Which of 10 films with (11-20) faces that contain selenium has a band gap of 0.991 eV, within a tolerance of 0.060 eV? To answer this, the band gap of individual candidates is calculated in turn with r2SCAN in VASP.

For each candidate, the mean nearest-neighbour distance has been determined in previous calculations, as summarised in the table below.

| candidate | crystal structure | film | mean nearest-neighbour distance (Å) |
|---|---|---|---|
| InAgSe2(11-20) | R-3m | 7.9 Å | 2.4781 |
| MgPbSeS(11-20) | P-6m2 | 3.9 Å | 2.6192 |
| Ge4SnTe4Se(11-20) | R3m | 4.2 Å | 2.7319 |
| Tl3AsSe3(11-20) | R3m | 4.9 Å | 2.6586 |
| GaIn2Te2Se(11-20) | P3m1 | 4.2 Å | 2.7403 |
| MgPbTeSe(11-20) | R3m | 6.4 Å | 2.7333 |
| ZnCd4Te4Se(11-20) | R3m | 6.7 Å | 2.6848 |
| CdSe(11-20) | wurtzite | 8.6 Å | 2.6033 |
| Zn2CdSeS2(11-20) | P3m1 | 3.9 Å | 2.3128 |
| ZnHgSe2(11-20) | P3m1 | 4.1 Å | 2.4294 |

Among films with (11-20) faces that contain selenium, a larger mean nearest-neighbour distance has generally been found to accompany a smaller band gap in earlier results. The selection of candidates is guided accordingly.

The calculation for InAgSe2(11-20), taken first, gives 2.611 eV. The result is above the target, which points to a crystal with a larger mean nearest-neighbour distance. For GaIn2Te2Se(11-20), with a mean nearest-neighbour distance of 2.7403 Å, the value obtained is 0.000 eV. A straight line through the last two results places the target at a mean nearest-neighbour distance of about 2.6408 Å. Of the remaining candidates, Tl3AsSe3(11-20) comes nearest, with 2.6586 Å, and it gives 2.059 eV. A linear estimate from the last two results puts the target near a mean nearest-neighbour distance of 2.7010 Å. The closest remaining candidate is ZnCd4Te4Se(11-20) (2.6848 Å), which yields 1.881 eV. Since the result exceeds the target, the next candidate is chosen with a larger mean nearest-neighbour distance. This is MgPbTeSe(11-20), with a mean nearest-neighbour distance of 2.7333 Å, and its calculation yields 0.998 eV. The deviation from the target lies within the tolerance. This crystal is accordingly the one sought, found after five runs.